Task: among 9 crystals of space group Cm, identify one whose band gap is 2.6 eV to within 0.1 eV. The band gap is obtained with PBEsol calculations in GPAW, one crystal at a time. Earlier calculations give the formation energy of each candidate, listed below.

| candidate | formation energy (eV/atom) |
|---|---|
| GaIn3Sb3As | -0.1155 |
| Si8GeSn2C | 0.3220 |
| TaNb5AsP5 | -1.0367 |
| Mg3Zn2HgO6 | -1.8416 |
| Ta2BiPSe4O4 | -1.2902 |
| Y3ScSi6N8O6 | -2.1175 |
| Ca2GeSn3O6 | -1.7861 |
| Ba4Y2ScAlSe10 | -1.8242 |
| CoNiCu | 0.0799 |

We are guided by earlier results for crystals of space group Cm: where the formation energy is higher, the band gap is mostly smaller.

1. The calculation for GaIn3Sb3As, taken first, gives 0.0 eV.
2. The result is too low, so a crystal with a lower formation energy comes next: Y3ScSi6N8O6, with a formation energy of -2.1175 eV/atom. It gives 2.6 eV.

We have found the crystal matching 2.6 eV, after two runs.